A crystal with a target minimum direct gap from a set of films with (100) faces

We screen 11 films with (100) faces for a minimum direct gap of 0.699 eV, within 0.100 eV, calculating one candidate after another with LDA in VASP.

The table lists the mean nearest-neighbour distance of the candidates, taken from earlier calculations.

| candidate | crystal structure | film | mean nearest-neighbour distance (Å) |
|---|---|---|---|
| Ga3SbAsP(100) | Imm2 | 8.1 Å | 2.41 |
| HfSnO4(100) | Cmmm | 6.7 Å | 1.99 |
| CdSb(100) | Pbca | 12.8 Å | 2.76 |
| TaNbO5(100) | Pmn2_1 | 7.6 Å | 1.87 |
| In5SbAs2P2(100) | I-4m2 | 8.6 Å | 2.57 |
| Sc2GeTe2Se2(100) | Imm2 | 8.3 Å | 2.64 |
| B3PN2(100) | Imm2 | 6.9 Å | 1.59 |
| Ba2Cu2O3(100) | – | 13 Å, Ba at the surface | 1.96 |
| SiO2(100) | P4_12_12 | 4.9 Å | 1.62 |
| SnO2(100) | I4_1/amd | 6.0 Å | 2.00 |
| ZrHfO4(100) | Pmmn | 3.5 Å | 1.97 |

The choice is guided by earlier results for films with (100) faces: where the mean nearest-neighbour distance is larger, the minimum direct gap is mostly smaller.

SiO2(100) comes first and gives 5.770 eV.

Too high, so we move to a larger mean nearest-neighbour distance: CdSb(100), with 2.76 Å, gives 0.709 eV.

The result is within tolerance, and the search ends with this crystal after two runs.